### Screening crystals that contain tungsten for a target minimum direct gap

The aim is to find, among 15 crystals that contain tungsten, one with a minimum direct gap of 1.038 eV, within 0.030 eV. We calculate the minimum direct gap for one candidate at a time with rev-vdW-DF2 in VASP 6.6.1. The formation energy of every candidate is already known from earlier calculations:

| candidate | formation energy (eV/atom) |
|---|---|
| W4Se7S (P3m1) | −0.60 |
| W3MoTe4Se4 (Cm) | −0.33 |
| WMoO6 (Pmc2_1) | −2.15 |
| WMo3Se2S6 (Imm2) | −0.92 |
| WMoO4 (P-3m1) | −2.07 |
| WMoS4 (Pmmn) | −1.01 |
| WMoTe3S (Imm2) | −0.32 |
| W4Se7S (Cm) | −0.60 |
| WMo3Se8 (Imm2) | −0.65 |
| WSiP2O8 (Pm) | −1.90 |
| WMo3S8 (Pmm2) | −1.02 |
| WMo3S8 (Imm2) | −1.02 |
| W4TeSe6S (Cm) | −0.53 |
| WSe2 (P6_3/mmc) | −0.55 |
| WTeSe (P-6m2) | −0.27 |

The choice is guided by earlier results for crystals that contain tungsten, where the minimum direct gap is mostly smaller when the formation energy is higher.

Starting with W4Se7S (Cm), we get 1.325 eV.

The result is above the target, so the next candidate should have a higher formation energy. WTeSe, with −0.27 eV/atom, comes out at 0.650 eV.

The last two results, joined by a straight line, point to a formation energy near −0.46 eV/atom. Of the remaining crystals, W4TeSe6S fits best (−0.53 eV/atom). Its result is 1.209 eV.

That is too high, so next comes a crystal with a higher formation energy: WMoTe3S, at −0.32 eV/atom. It gives 0.408 eV.

The result is below the target, so the next candidate should have a lower formation energy. W3MoTe4Se4, with −0.33 eV/atom, comes out at 1.012 eV.

So this is the crystal we were looking for.